The question is which strain along [11-20] under uniaxial stress gives AlNi2 (P-3m1) a density of 7.039 g/cm³, within a tolerance of 0.004 g/cm³. Each step is a calculation with r2SCAN, carried out in the unnamed plane-wave code. Runs are available at 0, +1.5, +3 and +4.5 % and at no other settings.

The first run, at 0 %, gives 7.124 g/cm³. So far the result is too high. Physics offers a guide here: stretching a crystal usually lowers its density. Following that hint, the next run uses +1.5 % and yields 7.119 g/cm³. The last step went the right way but not far enough, so the next run goes further, to +3 %. It gives 7.090 g/cm³. Fitting a straight line to the last two points puts the target near +5.6 %. At +4.5 %, the nearest setting available, the result is 7.042 g/cm³. That is within the tolerance, so the search ends there, after four runs.